I look among 16 crystals that contain zirconium for one with a formation energy of −0.5435 eV/atom, to within 0.1000 eV/atom. Each candidate is calculated in turn with PBEsol in the unnamed plane-wave code. Table of mean nearest-neighbour distance for the candidates, taken from earlier calculations:

| candidate | structure | mean nearest-neighbour distance (Å) |
|---|---|---|
| ZrTi3N4 | C2/m | 2.10 |
| ZrWC2 | P4/mmm | 2.22 |
| Zr2Ni | I4/mcm | 2.68 |
| Zr3HfN4 | I4/mmm | 2.26 |
| Ca2ZrHfO6 | Fm-3m | 2.21 |
| ZrCu | Cmcm | 2.62 |
| ZrSi7C8 | Pm | 1.89 |
| ZrTa8Nb | P-1 | 2.83 |
| ZrTaV4 | Pmma | 2.62 |
| Zr2CN | R3m | 2.15 |
| ZrSiO4 | P2 | 1.71 |
| ZrWSi | P3m1 | 2.54 |
| ZrHf2Pb3O9 | Cm | 2.11 |
| Lu3ZrP4 | Pm-3m | 2.69 |
| ZrSi | NiAs type | 2.73 |
| ZrTi2VSi6Ge2 | C222 | 2.56 |

My choice follows earlier results for crystals that contain zirconium, in which a larger mean nearest-neighbour distance mostly came with a higher formation energy. For Lu3ZrP4, the first candidate, the formation energy is −1.5796 eV/atom. Too low. I switch to a larger mean nearest-neighbour distance, choosing ZrTa8Nb at 2.83 Å: 0.0518 eV/atom. Linear estimate: a mean nearest-neighbour distance of about 2.78 Å. Among the remaining crystals ZrSi comes closest at 2.73 Å. It gives −0.5257 eV/atom. This is the crystal I was looking for, and the search ends after three runs.